### Screening films with (100) faces by minimum direct gap

Which of 10 films with (100) faces has a minimum direct gap of 3.464 eV, within 0.100 eV? I calculate the minimum direct gap with PBEsol in VASP 6.6.1, one candidate at a time.

The following table lists the mean nearest-neighbour distance for every candidate, as known from earlier calculations.

| candidate | crystal structure | film | mean nearest-neighbour distance (Å) |
|---|---|---|---|
| NaAgO2(100) | C2/m | 5.6 Å | 2.09 |
| MgScSe2I(100) | I-4m2 | 6.4 Å | 2.61 |
| ZrSiO4(100) | I4_1/amd | 9.9 Å | 1.72 |
| LaScO3(100) | Pnma | 8.7 Å | 2.11 |
| SnO2(100) | – | 11 Å, O at the surface | 2.04 |
| MgZn3CdSe5(100) | Imm2 | 4.1 Å | 2.41 |
| MgTa2O6(100) | P4_2/mnm | 9.5 Å | 1.92 |
| Li2CN2(100) | I4/mmm | 5.5 Å | 1.54 |
| Ag2Se(100) | Cmcm | 6.9 Å | 2.54 |
| Hg5TeSe4(100) | I-4m2 | 8.8 Å | 2.62 |

Earlier results on films with (100) faces link a larger mean nearest-neighbour distance to a smaller minimum direct gap in most cases, and I rely on that when picking candidates. First I calculate MgZn3CdSe5(100), which gives 2.181 eV. Since the value is too low, I choose a crystal with a smaller mean nearest-neighbour distance, namely NaAgO2(100) at 2.09 Å. Its result is 1.060 eV. I expected NaAgO2(100) to come closer, but its result moved away from the target. The mean nearest-neighbour distance is clearly not all that counts, so I continue. To bring the value up, I go to a crystal with a smaller mean nearest-neighbour distance: Li2CN2(100) (1.54 Å). It gives 3.523 eV. This is the crystal I was looking for, so the search ends here.